Using VASP with PBEsol, we search for the strain along [010] under uniaxial stress at which In3Ag12Au (Pmmm) reaches a volume per atom of 17.492 Å³, within 0.008 Å³. Calculations are available only at the following settings: -0.8, 0, +0.8 and +1.6 %.

The first run, at +1.6 %, gives 17.550 Å³. The value so far is too high. Since stretching a crystal usually gives it more volume, the next setting should lie on the side this indicates, so we try 0 %. It gives 17.471 Å³.

A straight line through the last two runs reaches the target at about +0.43 %. The nearest available setting is +0.8 %, which gives 17.511 Å³. No available setting meets the target. The neighbouring settings 0 % and +0.8 % give results on either side of 17.492 Å³, yet both fall outside the tolerance. The nearest is +0.8 %, with 17.511 Å³, and linear interpolation between the two places the target at about +0.42 %.